### KLiTe (P4/nmm): volume per atom as a function of biaxial strain in the (001) plane

This entry seeks the biaxial strain in the (001) plane at which KLiTe (P4/nmm) has a volume per atom of 30.380 Å³. A deviation of 0.070 Å³ is accepted. The runs use PBE in GPAW. Runs are available only at the following settings: -2, -1, 0, +1 and +2 %.

Starting at +2 % gives a value of 31.026 Å³.

The result up to now is too high. The relevant fact is that stretching a crystal usually gives it more volume. This points toward 0 %. At 0 % the value is 30.350 Å³.

This value counts as a match for the target of 30.380 Å³. The search ends here.

By interpolation, the value of 30.380 Å³ lies at about +0.09 %.